We search for the biaxial strain in the (001) plane that gives Cr3GaB4 (Pmmm) a density of 6.16 g/cm³ within 0.01 g/cm³. The density is calculated with SevenNet-l3i5 in SevenNet. Only the settings 0, +1.2, +2.4 and +3.6 % are available for calculation.

At 0 %, the first run yields 6.24 g/cm³. The last result was too high. The relevant physical fact is that stretching a crystal usually lowers its density. Accordingly, +2.4 % was chosen next. This run gave 6.09 g/cm³. The last two runs, joined by a straight line, point to about +1.3 %. The closest available setting, +1.2 %, gives 6.17 g/cm³. This is within the tolerance. The search is complete.